The task is to find, among 12 crystals that contain aluminium, one with an estimated Vickers hardness of 13.3 GPa within 0.1 GPa. Each candidate is calculated in turn with PET-MAD-S 1.6 in UPET. Known formation energies of the candidates, from earlier calculations, are listed below.

```json
[
  {"candidate": "Al2Ga2SbAs3", "structure": "P3m1", "formation energy (eV/atom)": -0.437},
  {"candidate": "Al4Sb3As", "structure": "P-4m2", "formation energy (eV/atom)": -0.327},
  {"candidate": "Al4Sb3As", "structure": "Amm2", "formation energy (eV/atom)": -0.323},
  {"candidate": "AlIn2As3", "structure": "I-4m2", "formation energy (eV/atom)": -0.446},
  {"candidate": "Al5Sb2As2P", "structure": "Cm", "formation energy (eV/atom)": -0.458},
  {"candidate": "Al6SbAs2P3", "structure": "Pm", "formation energy (eV/atom)": -0.578},
  {"candidate": "Al3SbP2", "structure": "P3m1", "formation energy (eV/atom)": -0.498},
  {"candidate": "Al3GaPN3", "structure": "P1", "formation energy (eV/atom)": -0.997},
  {"candidate": "Al3In3Sb2AsP3", "structure": "P1", "formation energy (eV/atom)": -0.395},
  {"candidate": "Al4In2Sb4AsP", "structure": "Cm", "formation energy (eV/atom)": -0.274},
  {"candidate": "Al4AsP3", "structure": "P-43m", "formation energy (eV/atom)": -0.701},
  {"candidate": "Al2GaAs2P", "structure": "I-4m2", "formation energy (eV/atom)": -0.591}
]
```

Earlier results for crystals that contain aluminium show that those with a higher formation energy mostly have a lower estimated Vickers hardness. This guides the choice of the next candidate.

First comes Al4Sb3As (Amm2). Its estimated Vickers hardness is 4.4 GPa. To bring the value up, Al3GaPN3 is taken next, since its formation energy is lower (−0.997 eV/atom). The result is 13.3 GPa. Match found. The search is complete after two runs.